Here is how I searched 14 films that contain selenium for a surface energy of 0.715 J/m², within 0.010 J/m². The runs used Stillinger-Weber in LAMMPS 22 Jul 2025, one candidate at a time. Here is the mean nearest-neighbour distance of each candidate from earlier calculations.

```
candidate	crystal structure	film	mean nearest-neighbour distance (Å)
Cd3TeSeS(010)	Imm2	8.8 Å	2.609
ZnHgSe2(11-20)	R3m	10.4 Å	2.499
Zn3Te2Se(11-20)	P3m1	8.4 Å	2.548
ZnCdSe2(11-20)	R3m	16.8 Å	2.494
Zn4CdTeSe4(11-20)	R3m	8.2 Å	2.495
Cd4TeSeS2(010)	Cm	10.7 Å	2.578
ZnHgSeS(11-20)	R3m	8.1 Å	2.429
Hg2TeSe(11-20)	R3m	11.2 Å	2.675
Cd5Se2S3(100)	I-4m2	8.4 Å	2.551
CdSe(11-20)	wurtzite	10.8 Å	2.619
Zn2Cd3TeSe4(010)	Cm	8.6 Å	2.540
Zn6Se5S(010)	Cm	18.1 Å	2.414
Zn2SeS(010)	Cm	9.7 Å	2.382
Zn4CdSe5(11-20)	R3m	8.2 Å	2.467
```

I chose by mean nearest-neighbour distance. In earlier results for films that contain selenium, crystals with a larger mean nearest-neighbour distance mostly have a lower surface energy. The first candidate was Cd5Se2S3(100). Its surface energy came out at 0.855 J/m². Too high. Next was Cd3TeSeS(010), with a larger mean nearest-neighbour distance of 2.609 Å. The result was 0.722 J/m². This one fits, so I stopped here.